The mean nearest-neighbour distance of ZnCdO2 (Pmn2_1) and the thickness of a film with (100) faces needed to hit the target

My goal was a mean nearest-neighbour distance of 2.0080 Å for ZnCdO2 (Pmn2_1), within 0.0010 Å, by adjusting the thickness of a film with (100) faces. I did the calculations in SevenNet 0.13.0 at the SevenNet-l3i5 level. Of all the settings, only 5.1, 6.8, 8.5 and 10.2 Å are open to me for runs.

My first run, at 6.8 Å, gave 1.9920 Å.

Since the value was too low and one run says nothing about the direction, I checked 5.1 Å too and found 1.9879 Å.

That moved away from the target. I switched to 10.2 Å, on the other side, and got 2.0136 Å.

The target lies between the results at 6.8 Å and 10.2 Å, so I tried 8.5 Å, which is between them. It gave 2.0086 Å.

That does it: 8.5 Å, with a value of 2.0086 Å, found in four runs.